Goal: find the biaxial strain in the (001) plane that brings the volume per atom of Ti3MoSi3Ge (Pm) to 14.546 Å³ within 0.040 Å³, using PET-MAD-S 1.6 calculations in UPET. Only the following settings can be run: -1.5, 0, +1.5 and +3 %.

My first setting was 0 %, which gives 14.795 Å³.

It is known that stretching a crystal usually gives it more volume. The value I have is too high, so I stepped to -1.5 % on the appropriate side and obtained 14.570 Å³. This value is acceptable, and I stopped the search.